### Searching among crystals that contain silver for a chosen mean nearest-neighbour distance

To find a crystal among 9 crystals that contain silver whose mean nearest-neighbour distance is 2.98 Å, within 0.02 Å, we run r2SCAN calculations in VASP for one candidate at a time.

The candidates and their known mean atomic mass are these:

```
candidate  structure  mean atomic mass (u)
CsAgCl2       P4/nmm                    78
AgSbS3          C2/m                    65
AlAg2Pd        F-43m                    87
TiCu2AgW        I4mm                    93
InAg            Imma                   111
Ag10SbPS8         Cm                    74
AgSn            P4mm                   113
Y2Mg3Ag5        Amm2                    79
Li2AgP      P6_3/mmc                    38
```

In earlier results for crystals that contain silver, the mean atomic mass and the mean nearest-neighbour distance mostly rise together, those with a higher mean atomic mass having a larger mean nearest-neighbour distance. We follow this trend in choosing. We begin with AgSbS3, which gives 2.40 Å. That falls short, so a crystal with a higher mean atomic mass is next. For AgSn, with a mean atomic mass of 113 u, we find 2.97 Å. This is the crystal we wanted, and the search ended after two runs.